## Determination of the thickness of a film with (11-20) faces at which AlIn3N4 (P3m1) attains a specified mean nearest-neighbour distance

Calculations with CHGNet 0.3.0, carried out in the chgnet package, were used to determine the thickness of a film with (11-20) faces at which the mean nearest-neighbour distance of AlIn3N4 (P3m1) equals 2.0253 Å within 0.0006 Å. Results exist for the settings 3.4, 5.1, 6.9 and 8.6 Å only. Intermediate settings were not computed.

The first run, at 3.4 Å, gives 1.9807 Å.

A value that is too low at the outermost setting leaves only one direction open. This was the outcome of the first run, and the search continued with 5.1 Å, which gave 2.0255 Å. As the result falls within the tolerance, the search is complete.